We wish to determine the share of Al replaced by Ga for which Al5InAs5P (Cm) has a Debye temperature of 329 K, allowing a tolerance of 3 K. Each trial is a calculation with PET-OMat-S, carried out in UPET. Calculations are available only at the following settings: 0, 40, 60, 80 and 100 %.

Starting at 100 %, we obtain 307 K. The first run was placed at one end of the range of settings, and its result came out too low. Only settings on one side are left to try, so the search moves to 80 %, which gives 317 K.

A linear estimate from the last two results places the target near 56 %. We therefore run at 60 %, the nearest setting available, and obtain 328 K. This lies within the tolerance of the target, and the search ends here after three runs.

We now collect the runs described above in a single table, keeping the order in which they were made.

```
share replaced (%)	elastic Debye temperature (K)
100	307
80	317
60	328
```